# Target strain normal to the plane of Sr2ZrSnO6 (I4/m): search over biaxial strain in the (110) plane

For Sr2ZrSnO6 (I4/m), the biaxial strain in the (110) plane is to be found at which the strain normal to the plane equals 1.301 % to within 0.100 %. The question is answered by calculations with PBEsol, using VASP 6.6.1. No settings other than -2, -1, +1 and +2 % were considered in the calculations.

A first run is made at +1 %. It gives -0.594 %. The next run used -1 %, which gave 0.640 %. This setting was chosen on the side indicated by physics, since a crystal that is stretched in a plane usually gets thinner across it and the preceding value was too low. The target is estimated at about -2.1 % by a straight line through the two latest runs. The nearest setting that can be used is -2 %, and it gives 1.335 %. The target 1.301 % is thereby reached within the tolerance, and no further runs were made.